This brief searches 10 crystals of three elements for one whose Debye temperature is 211.65 K, to within 8.00 K. Each candidate is calculated in turn with PET-MAD-S 1.6, using UPET 0.3.1. For each candidate, the mean nearest-neighbour distance is already available from earlier calculations.

| candidate | structure | mean nearest-neighbour distance (Å) |
|---|---|---|
| Si3Ge2Sn | P3m1 | 2.43 |
| BaAlGa | P-6m2 | 2.94 |
| HfNb5N6 | R32 | 2.21 |
| InAg2Sn | Cmmm | 3.09 |
| In3As2P | Cmc2_1 | 2.59 |
| ReTeS | F-43m | 2.49 |
| CuPt2W | P4/mmm | 2.68 |
| LaPd2Sn | P4/mmm | 3.04 |
| CdHgS2 | P3m1 | 2.55 |
| Mg3ZnSe4 | R-3m | 2.71 |

Within crystals of three elements, those with a larger mean nearest-neighbour distance have mostly shown a lower Debye temperature in earlier results, and this guides the search.

The first candidate is Mg3ZnSe4, and its Debye temperature comes out as 342.29 K.

Since the value is too high, we turn to BaAlGa, with a larger mean nearest-neighbour distance of 2.94 Å. The result is 257.72 K.

A linear estimate from the last two results places the target near a mean nearest-neighbour distance of 3.07 Å. The closest remaining candidate is InAg2Sn (3.09 Å), which yields 150.98 K.

A linear estimate based on the last two results points to a mean nearest-neighbour distance of about 3.00 Å, and LaPd2Sn, the nearest remaining candidate at 3.04 Å, yields 161.70 K.

No match was found. The expected mean nearest-neighbour distance lies between 2.94 Å and 3.04 Å, based on the results collected and on the rule that steered the search. None of the candidates not yet tried falls inside this interval. The one that came closest was BaAlGa, with 257.72 K.